Calculations with PBEsol in Quantum ESPRESSO are used to determine the biaxial strain in the (110) plane at which the volume per atom of BaTe (rock salt) equals 42.8 Å³, within 0.1 Å³. Calculations can be carried out at the following settings only: -1.5, 0, +1.5 and +3 %.

At 0 %, the calculation yields 41.9 Å³. It is known that stretching a crystal usually gives it more volume. With the current value too low, the setting is therefore moved to +1.5 %, and 42.7 Å³ is obtained. The target of 42.8 Å³ is thus met within the tolerance, and the search is complete after two runs.